PBEsol calculations in VASP 6.6.1 locate the strain along [1-100] under uniaxial stress that gives Ga2InN3 (P3m1) a density of 6.38 g/cm³, within 0.01 g/cm³. The available runs cover -2.4, -1.2, 0, +1.2 and +2.4 % and no settings in between.

A first calculation at 0 % returns 6.45 g/cm³.

The current result is too high, and stretching a crystal usually lowers its density. The search therefore tries +2.4 % next and obtains 6.38 g/cm³. The result lies within the tolerance, which ends the search after two runs.